The question here is which of 12 crystals of three elements has a minimum direct gap of 2.840 eV, within 0.100 eV. We calculate the minimum direct gap one candidate at a time with PBEsol0 in VASP 6.6.1. The geometry of each crystal comes from an earlier relaxation with r2SCAN. The mean atomic mass is known for each crystal on the list:

| candidate | structure | mean atomic mass (u) |
|---|---|---|
| Sc2TeS2 | Immm | 56 |
| Na4PbO3 | Cc | 43 |
| LiInS2 | R-3m | 46 |
| Nb2MoO8 | Cmm2 | 37 |
| AgInTe2 | I-42d | 119 |
| SrTiO3 | cubic perovskite | 37 |
| SnSiO4 | P312 | 35 |
| Cu7AgO4 | C2/m | 51 |
| AlIn4As5 | R3m | 86 |
| NbFeSb | half-Heusler | 90 |
| Zn5TeSe4 | I-4m2 | 77 |
| Sc5GaN6 | P4/mmm | 32 |

For crystals of three elements, earlier results suggest that a higher mean atomic mass mostly goes with a smaller minimum direct gap. That tells us which candidate to try.

We start with AgInTe2, and its minimum direct gap comes out as 1.423 eV.

As the result falls short of the target, AlIn4As5, with a lower mean atomic mass of 86 u, is calculated next and gives 1.087 eV.

With AlIn4As5 we actually got further from the target, which the rule of thumb didn't predict. Clearly the mean atomic mass doesn't decide everything. With the value below the target, Na4PbO3 is tried next for its lower mean atomic mass of 43 u. The result is 3.877 eV.

Linearly, the last two results point to a mean atomic mass near 59 u. The closest candidate still open is Sc2TeS2 at 56 u, which gives 2.796 eV.

This is the crystal we were looking for, so the search ends here.